The question is which share of Se replaced by S brings the volume per atom of MgSe (wurtzite) to 23.0 Å³ within 0.2 Å³. It is answered by runs with PBEsol in VASP. Results can be obtained at 0, 33.3, 50, 83.3 and 100 % only.

The search starts at 50 %. The result is 24.3 Å³.
The result lies above the target. The direction is not yet known from a single run. A second run at 0 % gives 26.1 Å³.
The linear estimate from the last two runs is about 86 %. The next run uses the nearest available setting, 83.3 %, and gives 23.1 Å³.
The result is close enough to the target. No further runs are needed.